### Screening aluminium-doped crystals for a wanted substitution energy

Using UPET with PET-OMAD-S, candidates among 14 aluminium-doped crystals are calculated one by one until one has a substitution energy of −2.558 eV, within 0.100 eV.

The table below gives the change in volume per atom of the candidates as found in earlier calculations.

```
candidate  crystal structure                                                                defect  change in volume (%)
SiGeO4                  Cmmm                                            Al-doped, cell of 24 atoms                  2.00
ZrTiSi2               Pmn2_1                                            Al-doped, cell of 32 atoms                  0.76
Ge3Sn3N8                  Pm                                            Al-doped, cell of 28 atoms                 −2.24
Mo5Si3                I4/mcm                                            Al-doped, cell of 48 atoms                  0.35
Ge                  P6_3/mmc                                            Al-doped, cell of 36 atoms                  0.26
MgHgS2                   R3m  Al-doped, +1.5% biaxial strain in the (0001) plane, cell of 28 atoms                 −0.71
Cd3Se2S                P-3m1                                            Al-doped, cell of 24 atoms                 −1.41
SiGe2Sn                 P3m1                                            Al-doped, cell of 36 atoms                 −1.07
Ge3Sn                   P3m1                                            Al-doped, cell of 36 atoms                  0.10
ScN                rock salt                                            Al-doped, cell of 32 atoms                 −1.47
Y2Ga8Cu               P4/mmm                                            Al-doped, cell of 33 atoms                  0.04
IrO2                P4_2/mnm                                            Al-doped, cell of 24 atoms                 −1.68
CdSnSb2                  R3m                                            Al-doped, cell of 28 atoms                 −1.40
CdNi3C                 Pm-3m                                            Al-doped, cell of 40 atoms                 −0.78
```

Guide for the choice: in earlier results for aluminium-doped crystals, change in volume per atom and substitution energy mostly rise together. Beginning with Al-doped SiGe2Sn gives 0.110 eV. The result is above target. Next comes Al-doped Ge3Sn3N8, whose change in volume per atom is smaller at −2.24 %, and it gives −2.540 eV. Match found. The search ends with this crystal.